Selecting among crystals of four elements by longitudinal speed of sound

The aim is to find, among 9 crystals of four elements, a crystal whose longitudinal speed of sound comes to 2.85 km/s within 0.10 km/s. The longitudinal speed of sound of one candidate at a time is calculated with MACE-MPA-0 in MACE 0.3.16. The following table lists the candidates together with their volume per atom, which earlier calculations had already provided.

| candidate | structure | volume per atom (Å³) |
|---|---|---|
| Na4PtRuSb4 | C2/m | 25.8 |
| Al2In2AsP3 | Pm | 24.1 |
| Ba2WTeO8 | I-4 | 17.7 |
| Na2TaNbO6 | P4mm | 12.9 |
| Mg3Sn3Se2S4 | P2/m | 23.4 |
| Ta2NbSi4Ge2 | C2 | 15.0 |
| TiCr2MoN4 | P2/m | 9.1 |
| ZrCo6Si3Ge3 | P-6m2 | 12.8 |
| AlGaB2O6 | R-3 | 8.6 |

In earlier results for crystals of four elements, a lower longitudinal speed of sound mostly appears together with a larger volume per atom, and the search used this relation to decide which candidates to calculate.

The search begins with Mg3Sn3Se2S4, and the calculation gives 4.09 km/s.

Being above the target, this calls for a larger volume per atom. The next candidate is therefore Na4PtRuSb4, whose volume per atom of 25.8 Å³ leads to 2.82 km/s.

This crystal is the one that was looked for, and the search stopped here.